Looking among crystals of space group Pm that contain nitrogen for a given Young's modulus

Among 12 crystals of space group Pm that contain nitrogen, we look for one with a Young's modulus of 337 GPa, to within 10 GPa. Each candidate is calculated in turn with PET-OMAD-S, using UPET 0.3.1.

From earlier calculations we already know the volume per atom of every candidate. They are collected here.

| candidate | volume per atom (Å³) |
|---|---|
| Al2Ga2P3N | 17.8 |
| In4As2PN | 23.9 |
| Zr3TiNb2N6 | 11.0 |
| AlB5Sb3N3 | 14.9 |
| ZnIn2SnN4 | 14.5 |
| TiNb2CN2 | 11.1 |
| YAl6GaN8 | 11.4 |
| ScAl6GaN8 | 11.0 |
| HfSi3GeSnN8 | 12.6 |
| BaSr3Br2N2 | 25.0 |
| ScAlGa2N4 | 11.8 |
| Ga3AlN4 | 11.2 |

Among crystals of space group Pm that contain nitrogen, a larger volume per atom has mostly gone with a lower Young's modulus in earlier results. We use this to decide which candidate to try.

1. The search begins with ZnIn2SnN4, whose Young's modulus turns out to be 145 GPa.
2. Since the value is too low, we pick a candidate with a smaller volume per atom. That is Zr3TiNb2N6, at 11.0 Å³, which yields 330 GPa.

So this is the crystal in question, and no further candidates need to be checked.